For NiSi2 (fluorite), we look for the shear strain between [001] and [110] that gives a maximum zone-centre phonon frequency without LO shift of 323 cm⁻¹ within 1 cm⁻¹, using PET-OMAD-S calculations in UPET. We restrict the calculations to the settings 0, +1.5, +3 and +4.5 %, since the setup admits no others.

Starting at 0 %, we find 316 cm⁻¹. With the first setting at the edge of the range and its value too low, the search has only one direction to go. It proceeds to +1.5 %, which gives 322 cm⁻¹. This is close enough to the target of 323 cm⁻¹, and the protocol ends after two runs.